The question is which of 14 crystals that contain oxygen has an effective hole mass of 3.699 mₑ, within 0.060 mₑ. The effective hole mass is calculated with WC in Quantum ESPRESSO 7.5, one candidate at a time. The crystal structures had been relaxed beforehand with r2SCAN.

Earlier calculations supply the band gap of the candidates, which the table below collects.

| candidate | structure | band gap (eV) |
|---|---|---|
| LaScAl2O6 | P-3m1 | 3.46 |
| Al2AgAuO4 | P-6m2 | 0.46 |
| Tl3SeO4F | I4/mcm | 2.84 |
| Ta2PbBi2O9 | I4/mmm | 1.75 |
| ZrHfPb2O6 | R3m | 2.97 |
| Ta3SbN4O4 | Cm | 2.23 |
| ZrHfO4 | Pc | 3.95 |
| YAlO3 | cubic perovskite | 2.82 |
| LaAl2BiO6 | P-3m1 | 2.15 |
| TiGeN2O | Cc | 2.57 |
| Mg4SiGeO8 | P3m1 | 3.99 |
| TiO2 | Pbca | 2.29 |
| La2YAl3O9 | P-3m1 | 3.16 |
| SrTi2PbO6 | P4/mmm | 1.54 |

The choice is guided by earlier results for crystals that contain oxygen, in which the effective hole mass is mostly larger where the band gap is larger.

The search starts with LaScAl2O6, which gives 1.655 mₑ. The result is too low, which points to a larger band gap. The next candidate is therefore Mg4SiGeO8, with a band gap of 3.99 eV, and it gives 3.690 mₑ. The result meets the target of 3.699 mₑ within the tolerance, so this is the crystal sought.